Searching crystals of space group Pmmn for a given density

The question now is which of 13 crystals of space group Pmmn has a density of 5.99 g/cm³, to within 0.40 g/cm³. I calculate the density with PET-MAD-S 1.6 in UPET 0.3.1, one candidate at a time. I already know the mean atomic mass of all candidates. Here it is:

| candidate | mean atomic mass (u) |
|---|---|
| HfTiC2 | 62.59 |
| OsB2 | 70.62 |
| Na2BrF | 36.22 |
| Hf2SiC | 99.27 |
| TaNbN2 | 75.47 |
| Cd2TeS | 96.12 |
| Cu3Sn | 77.34 |
| CaCo2O4 | 31.71 |
| Zr2SiC | 55.64 |
| Nb2O5 | 37.97 |
| Au3Pd | 174.33 |
| Ta2O5 | 63.13 |
| BaLi2Si | 44.82 |

Earlier results for crystals of space group Pmmn show that those with a higher mean atomic mass mostly have a higher density. I use this to guide my choice.

My first choice is Hf2SiC, with a result of 10.58 g/cm³. Since the value lies above the target, I choose a crystal with a lower mean atomic mass. This is Zr2SiC (55.64 u), which gives 5.72 g/cm³. The result lies within the tolerance of the target, which makes this the crystal I wanted.